**Finding the volume per atom that gives La (Pm-3m) the wanted pressure**

At which volume per atom does the pressure of La (Pm-3m) reach -1.7 GPa, within 0.2 GPa? We answer this with calculations using r2SCAN in the unnamed code. We can only run the calculations at the following settings: 31.585, 33.021, 34.455, 35.892, 37.327, 38.762 and 40.199 Å³. Values in between are not available.

The first run, at 37.327 Å³, gives -1.0 GPa.

The value so far is too high. Since a smaller volume means a higher pressure, the next run uses 40.199 Å³, and it gives -2.4 GPa.

The linear estimate from the last two runs is about 38.8 Å³. The closest setting we can use is 38.762 Å³, which gives -1.8 GPa.

This falls within the tolerance, so the search is finished.